### Finding the biaxial strain in the (0001) plane that gives Si3Ge3N8 (R3) a chosen band gap

The aim is to find the biaxial strain in the (0001) plane at which Si3Ge3N8 (R3) has a band gap of 3.22 eV, within 0.03 eV. The runs use optB88-vdW in SIESTA. The calculations used structures relaxed beforehand with LDA. The possible settings are -1.6, -0.8, 0, +0.8 and +1.6 %. Values between them were not calculated.

The first run is made at −1.6 %. The result is 3.41 eV.

A result that is too high at an extreme setting leaves settings on one side only. The search therefore continued with −0.8 %. This run gave 3.33 eV.

A straight line through the last two runs reaches the target at about +0.30 %. The nearest available setting is 0 %. It gives 3.23 eV.

The value is within the tolerance of the target, so the search stopped.